The target is an ionisation energy of 4.79 eV for SiGe (zinc blende), with a tolerance of 0.01 eV. The setting varied is thickness of a hydrogen-capped film with (110) faces. Each run is an HSE06@PBE calculation in GPAW. The crystal structures had been relaxed with PBEsol before these calculations. The settings that can be computed are 5.9, 9.8, 13.8 and 17.7 Å.

The search starts at 9.8 Å. The result there is 4.85 eV.
The result is too high. With only one point, the direction is unknown. A second run at 5.9 Å gives 5.07 eV.
The value moved away from the target. The search turns to 13.8 Å, on the other side. The result is 4.79 eV.
The result meets the target within the tolerance. No further runs are needed.